### Selecting a candidate by Young's modulus from crystals that contain zinc

Target: a Young's modulus of 230.30 GPa, within 8.00 GPa, among 14 crystals that contain zinc. Each candidate is calculated in turn with PET-OMat-S in UPET.

For each candidate, the volume per atom is already known from earlier calculations:

| candidate | volume per atom (Å³) |
|---|---|
| Zn2SeS (Cm) | 21.889 |
| Mn3Zn2Co6Sb (P-3m1) | 12.075 |
| ZnGaInTe4 (I-4) | 33.347 |
| HfZnN2 (I4_1/amd) | 11.599 |
| NaVZnO4 (Cmcm) | 12.646 |
| MgZnCd2Te3Se (Pmm2) | 32.325 |
| Zn5HgTe4Se2 (P3m1) | 28.746 |
| TiZnNi2 (Pmmm) | 12.806 |
| Zn3Cd3Te2Se2S2 (Pm) | 27.272 |
| ZnInCdCuS4 (I-4) | 22.324 |
| Mg3Zn3Se5S (Cm) | 24.640 |
| Zn4Si2GeSnN8 (P1) | 11.648 |
| Zn3Ni3Ge2 (Pm) | 13.035 |
| Zn2CdHgTe2Se2 (Pc) | 29.888 |

Guided by earlier results for crystals that contain zinc, where a larger volume per atom mostly came with a lower Young's modulus, the search picks candidates accordingly. MgZnCd2Te3Se was calculated first and gives 40.88 GPa. Too low. Moving to a smaller volume per atom, the next candidate is HfZnN2 (11.599 Å³), which gives 231.15 GPa. Target of 230.30 GPa met. This crystal is the one the search was after.